Aim: find which of 8 films that contain tantalum reaches a density of states near the Fermi level of 1.079 states/eV per atom, give or take 0.030 states/eV per atom. Method PBE, program Quantum ESPRESSO 7.5, one crystal at a time.

I collect the mean nearest-neighbour distance of each candidate from earlier calculations in the table below.

```
candidate          crystal structure                     film  mean nearest-neighbour distance (Å)
Ta3Mo3C2N4(10-10)                  –    8 Å, C at the surface                                 2.13
TaW2(10-10)                    P-3m1                    7.9 Å                                 2.62
TaC(001)                   rock salt                   11.2 Å                                 2.19
TiTa2(001)                         –  10 Å, Ti at the surface                                 2.81
Ta2WMo2(100)                    C2/m                   19.6 Å                                 2.70
TaNbCN(010)                       Cm                    7.5 Å                                 2.14
Ti2Ta3C5(001)                      –  11 Å, Ti at the surface                                 2.16
TaPtWSi2Ge(100)                    –   8 Å, Pt at the surface                                 2.64
```

For films that contain tantalum, earlier results suggest that the density of states near the Fermi level is mostly higher where the mean nearest-neighbour distance is larger. I pick candidates on that basis.

1. Run 1 is TaC(001), giving 0.333 states/eV per atom.
2. That is below the target. I move to a larger mean nearest-neighbour distance and take Ta2WMo2(100) (2.70 Å), which gives 0.669 states/eV per atom.
3. Since the value is too low, I pick TiTa2(001), whose mean nearest-neighbour distance is larger at 2.81 Å. Result: 1.387 states/eV per atom.

Stopping the search. The rule I followed, together with the results so far, points to a mean nearest-neighbour distance between 2.70 Å and 2.81 Å for the crystal I am after. I have no untried candidate in that window. Of everything I computed, TiTa2(001) came closest, at 1.387 states/eV per atom.